# Search among crystals of space group Fm-3m for a given refractive index

The task is to find, among 9 crystals of space group Fm-3m, one whose refractive index is 2.20 within 0.03. Calculations use PBEsol in VASP 6.6.1, one crystal at a time. Earlier calculations give the following minimum direct gap for the candidates.

| candidate | minimum direct gap (eV) |
|---|---|
| Cs2AgBiCl6 | 2.67 |
| Na2TiCl6 | 1.93 |
| Li2TaNbO6 | 1.94 |
| Mg2OsH6 | 3.24 |
| Cs2YAgCl6 | 4.05 |
| Ba2ZrPbO6 | 2.39 |
| Cs2TeI6 | 1.53 |
| Cs2PtF6 | 2.71 |
| CaHfF6 | 7.54 |

Among crystals of space group Fm-3m, a larger minimum direct gap has mostly gone with a lower refractive index in earlier results, and the choice follows this.

The first candidate is Cs2TeI6. Its refractive index comes out at 2.44.

The result exceeds the target, so the search moves to a larger minimum direct gap: Cs2AgBiCl6 (2.67 eV) yields 2.11.

Joining the last two results by a straight line points to a minimum direct gap of about 2.36 eV. Among the rest, Ba2ZrPbO6, at 2.39 eV, is closest. Its result is 2.28.

After three runs, the search stops without a result. The results so far and the rule behind the search put the minimum direct gap of the wanted crystal between 2.39 eV and 2.67 eV. No untried candidate lies in that range. The closest result was Ba2ZrPbO6, with 2.28.